Matching a chosen formation energy within a set of crystals of space group P3m1 that contain hydrogen

We want to find, among 9 crystals of space group P3m1 that contain hydrogen, one with a formation energy of -0.272 eV/atom give or take 0.010 eV/atom. Each candidate is calculated in turn using the unnamed code with r2SCAN.

Each candidate's mean nearest-neighbour distance is known from previous calculations and is listed below.

| candidate | mean nearest-neighbour distance (Å) |
|---|---|
| KLuCdH6 | 2.0551 |
| RbGaSbH | 2.1672 |
| SrCdSnH2 | 2.0386 |
| Sr4AlGa3Si4H4 | 2.1010 |
| Sr4Al3GaSi4H4 | 2.1060 |
| KLaZnH6 | 1.9712 |
| KErZnH6 | 1.9088 |
| La2HSeSF | 2.6287 |
| KLuMgH6 | 2.0079 |

Earlier results for crystals of space group P3m1 that contain hydrogen show that those with a larger mean nearest-neighbour distance mostly have a lower formation energy. This guides which candidate to try next.

The first candidate is Sr4Al3GaSi4H4, and its formation energy comes out at -0.523 eV/atom.

The result is below the target. Next is SrCdSnH2, whose mean nearest-neighbour distance is smaller at 2.0386 Å, and it comes out at -0.360 eV/atom.

Going by a straight line through the last two points, the target should sit at a mean nearest-neighbour distance of about 2.0022 Å. The best match still available is KLuMgH6, with 2.0079 Å. Its result is -0.272 eV/atom.

The result lies within the tolerance, which makes this crystal the answer.